At which volume per atom does the band gap of NaH (zinc blende) reach 4.64 eV, within 0.03 eV? We answer this with calculations using r2SCAN in the unnamed plane-wave code. The runs are limited to 17.513, 17.514, 18.039 and 18.564 Å³.

At 18.564 Å³, the first run gives 4.00 eV. The first run used the setting at one end of the range, and its result was too low. Only settings on one side of it are left. The next run uses 17.514 Å³. It gives 4.07 eV.

The last change helped, but not enough. We go on to 17.513 Å³, which gives 4.62 eV. This value is close enough to the target. No further runs are needed.